Among 12 crystals of space group Fm-3m that contain oxygen, we look for one whose effective hole mass comes to 0.78 mₑ, allowing 0.05 mₑ either way. We calculate the effective hole mass with PBEsol in GPAW 26.7.0, one crystal at a time. Earlier calculations give us the minimum direct gap of every candidate. These values are collected in the following table.

| candidate | minimum direct gap (eV) |
|---|---|
| TaPb2BiO6 | 0.7 |
| Ba2HfPbO6 | 2.4 |
| Ba2SrSO6 | 3.6 |
| LaYAl2O6 | 3.1 |
| Ba2ZnTeO6 | 0.8 |
| ZrTiPb2O6 | 2.4 |
| Ti2SnPbO6 | 1.2 |
| Ba2LaPO6 | 4.2 |
| Ca6TiO8 | 3.5 |
| Sr2ZrTiO6 | 2.4 |
| Ca6HfO8 | 4.1 |
| LaTaSn2O6 | 1.2 |

Earlier results for crystals of space group Fm-3m that contain oxygen show that those with a larger minimum direct gap mostly have a larger effective hole mass as well. We can use this to guide our choice among the candidates.

The first candidate is Ba2SrSO6. Its effective hole mass comes out as 1.94 mₑ. Since the value exceeds the target, the next candidate should have a smaller minimum direct gap. The calculation for TaPb2BiO6, whose minimum direct gap is 0.7 eV, gives 0.32 mₑ. Too low. So the next pick has a larger minimum direct gap. ZrTiPb2O6, with 2.4 eV, gives 0.43 mₑ. Too low, so next comes LaYAl2O6 with a larger minimum direct gap of 3.1 eV, giving 0.79 mₑ. We can stop here: this crystal meets the target of 0.78 mₑ.